**Finding the biaxial strain in its plane that gives Mg2SnBr6 (single layer) a chosen mean nearest-neighbour distance**

For Mg2SnBr6 (single layer), we searched for the biaxial strain in its plane at which the mean nearest-neighbour distance equals 2.7412 Å to within 0.0010 Å, using PBE as implemented in SIESTA. Only the settings -1.6, -0.8, 0, +0.8 and +1.6 % are accessible in these calculations.

The first run, at 0 %, gives 2.7514 Å. Our value is too high. We know that stretching a crystal usually moves its atoms apart, so the next setting to try is -0.8 %, and it yields 2.7459 Å. A straight line through the last two runs reaches the target at about -1.48 %. The nearest available setting is -1.6 %, which gives 2.7407 Å. With this, the target of 2.7412 Å is met within the tolerance, and the search is finished after three runs.